The volume per atom of Al2GaP3 (Cm) should come to 20.88 Å³ (tolerance 0.01 Å³). The strain along [001] under uniaxial stress is varied, and each setting is calculated with CHGNet 0.3.0 in the chgnet package. Runs can be done only at 0, +1.5, +3 and +4.5 %.

Run 1, at +1.5 %, yields 20.97 Å³.

Current value too high. As stretching a crystal usually gives it more volume, 0 % is the setting to try now. It gives 20.89 Å³. That is within the tolerance of the target, so the search stops here.